We run VASP with r2SCAN on CsPbHCO3 (P-6m2) and change the pressure until the density lands on 5.40 g/cm³, within 0.04 g/cm³. Here the calculations cover 0, 1.5, 3 and 4.5 GPa and no other settings.

Our first try is at 4.5 GPa, and it comes out at 5.78 g/cm³. Right now we are too high. Here the physics helps: pressure raises the density. That points us to 1.5 GPa, which gives 5.48 g/cm³. We take a linear estimate through the last two runs: about 0.7 GPa. The nearest available setting, 0 GPa, gives 5.30 g/cm³. The results for the neighbouring settings 0 GPa and 1.5 GPa straddle 5.40 g/cm³, but neither comes within the tolerance. 1.5 GPa is the closer of the two and gives 5.48 g/cm³. Joining the two results with a straight line, we reach 5.40 g/cm³ at about 0.8 GPa.